Which of 15 crystals that contain germanium reaches a band gap of 1.91 eV, within 0.10 eV? Candidates are calculated one after another with LDA in CP2K. Geometries come from an earlier relaxation with PBE.

The candidates, with their known mean atomic mass:

\begin{tabular}{lr}
\hline
candidate & mean atomic mass (u) \\
\hline
Ge2Sn2Te3S (Cm) & 99.69 \\
Mg4Ti2SiGeO12 (R3) & 24.28 \\
CrGeTe2 (P-3m1) & 94.96 \\
MgGeN2 (Pna2\_1) & 31.24 \\
GeSn2Te2Se (Cm) & 107.37 \\
MnNi2Ge (Heusler) & 61.24 \\
Ni2SiGe (Pmn2\_1) & 54.53 \\
Si3GeSn4O16 (Imm2) & 36.99 \\
SiGeO4 (C222\_1) & 27.45 \\
GeSnO4 (Immm) & 42.56 \\
Si7Ge8Sn (Cm) & 56.02 \\
Ge5Te4S (Cm) & 90.56 \\
Si2GeN4 (R3m) & 26.40 \\
MgGeO3 (C2/m) & 28.99 \\
Zr2Si3GeN8 (Pm) & 32.24 \\
\hline
\end{tabular}

The choice is guided by earlier results for crystals that contain germanium: where the mean atomic mass is higher, the band gap is mostly smaller.

Candidate one, Si3GeSn4O16, yields 1.26 eV. The value is too low. Mg4Ti2SiGeO12, whose mean atomic mass is lower at 24.28 u, gives 3.16 eV. A straight-line estimate gives a mean atomic mass of about 32.64 u. Of the remaining candidates, Zr2Si3GeN8 at 32.24 u is nearest. Result: 1.88 eV. That meets the target within the tolerance. This crystal is the one sought, and the search ends here.